## Setting the lattice thermal conductivity at 300 K of MgCdS2 (P3m1) by varying the strain along [0001] under uniaxial stress

The strain along [0001] under uniaxial stress at which the lattice thermal conductivity at 300 K of MgCdS2 (P3m1) reaches 10.0 W/(m K), within 0.1 W/(m K), is sought by calculations with PET-OMAD-S+D3(BJ) in UPET 0.3.1. No settings other than -1.5, 0, +1.5 and +3 % were considered in the runs.

Starting at +3 %, a value of 10.3 W/(m K) is obtained. Since the value at the extreme setting was already too high, the search is limited to the settings on one side. +1.5 % is tried next and gives 9.9 W/(m K). This result lies within the tolerance, so no further runs are made.